For Zn3SO2 (Cmc2_1), which biaxial strain in the (001) plane gives a minimum direct gap of 2.60 eV within 0.01 eV? Calculations with HSE06@PBE in GPAW 26.7.0 answer this. The crystal structures were relaxed beforehand with PBE. The calculations cover 0, +0.5, +1 and +1.5 %. No other settings are available.

First run, at 0 %: 2.68 eV. Run one was made at an extreme setting and came out too high. That leaves settings on one side only. +1 % is next, with a result of 2.62 eV. A straight line through the last two runs reaches the target at about +1.33 %. The nearest available setting is +1.5 %. It gives 2.59 eV. The target was 2.60 eV. This result is within the tolerance, so the search stops.